At which share of S replaced by Se does the maximum zone-centre vibration frequency of Li3SbS3 (R-3) reach 364.51 cm⁻¹, within 2.00 cm⁻¹? This section answers the question with PET-OMat-S calculations in UPET 0.3.1. Calculations are available only at 16.7, 50, 83.3 and 100 %.

Beginning at 83.3 %, the calculation returns 342.14 cm⁻¹. This is too low, and a single run does not show which direction raises it, so a second run is made at 50 %. It gives 354.78 cm⁻¹. A linear estimate from the last two runs places the target near 24 %. The closest setting that can be used is 16.7 %, and it yields 364.77 cm⁻¹. The value falls within the tolerance, which ends the search after three runs.